Screening of crystals of space group Imm2 by Fermi velocity

This entry records a search among 12 crystals of space group Imm2 for one with a Fermi velocity of 3.00 ×10⁵ m/s, to within 0.08 ×10⁵ m/s. Candidates are calculated one after another using r2SCAN in VASP. All calculations start from geometries relaxed with PBEsol. For all candidates, the mean atomic mass is available in advance. The values are as follows.

| candidate | mean atomic mass (u) |
|---|---|
| CoCuAg | 76.78 |
| Co3Pd | 70.80 |
| Ni3Pd | 70.62 |
| PtRu3 | 124.57 |
| VWN2 | 65.70 |
| FeNiPd | 73.65 |
| NiPtMo | 116.57 |
| CoNiPt | 104.24 |
| HfVN2 | 64.36 |
| AlCuPt | 95.20 |
| VNiPt | 101.57 |
| CoNiCu | 60.39 |

Earlier results for crystals of space group Imm2 show that those with a higher mean atomic mass mostly have a higher Fermi velocity. This trend guides the choice of candidates here.

The first calculation, for AlCuPt, yielded 9.80 ×10⁵ m/s.

The value lies above the target. The next calculation was for CoNiCu, which has a lower mean atomic mass (60.39 u), and the result was 2.95 ×10⁵ m/s.

This identifies the crystal in question, and no further candidates were examined.